## Which of the lead-doped crystals has the wanted substitution energy

Among 13 lead-doped crystals, one with a substitution energy of 4.420 eV, within 0.300 eV, is wanted. Calculations with PET-OMat-S+D3(BJ) in UPET treat one candidate at a time.

The following table gives the distance to the site's neighbours of the candidates. The values come from earlier calculations.

```
candidate  crystal structure                                                                 defect  mean distance to neighbours (Å)
GaInSbP                   Pm                                             Pb-doped, cell of 32 atoms                           2.8281
InAgSe2                I-42d                                             Pb-doped, cell of 32 atoms                           2.8196
MgGaInO4                 R3m                                             Pb-doped, cell of 28 atoms                           2.3482
LiAlO2                  R-3m  Pb-doped, −0.75% biaxial strain in the (0001) plane, cell of 28 atoms                           2.1965
Sc2AlGaO6                 R3                                             Pb-doped, cell of 40 atoms                           2.2404
ScAlSe3                 P3m1                                             Pb-doped, cell of 35 atoms                           2.8351
AlGa2InO6                 R3                                             Pb-doped, cell of 40 atoms                           2.2127
InTe                P6_3/mmc   Pb-doped, −1.2% biaxial strain in the (0001) plane, cell of 32 atoms                           2.9634
InCuO2              P6_3/mmc                                             Pb-doped, cell of 32 atoms                           2.3540
Ga3InTe4                P3m1                                             Pb-doped, cell of 32 atoms                           2.9444
AuBr                P4_2/ncm    Pb-doped, −1.6% biaxial strain in the (001) plane, cell of 32 atoms                           2.9490
Sb2Te2Se                R-3m                                             Pb-doped, cell of 35 atoms                           3.0947
Sr2ZrSnO6               I4/m                                             Pb-doped, cell of 30 atoms                           2.7630
```

Among lead-doped crystals, a larger distance to the site's neighbours has in earlier results mostly gone together with a lower substitution energy. The search draws on this tendency.

1. The first candidate is Pb-doped ScAlSe3. Its substitution energy comes out as 1.751 eV.
2. The result falls short of the target. We therefore turn to Pb-doped Sr2ZrSnO6, whose distance to the site's neighbours of 2.7630 Å is smaller. Its value is 4.219 eV.

The tolerance is satisfied. The search ends with this crystal.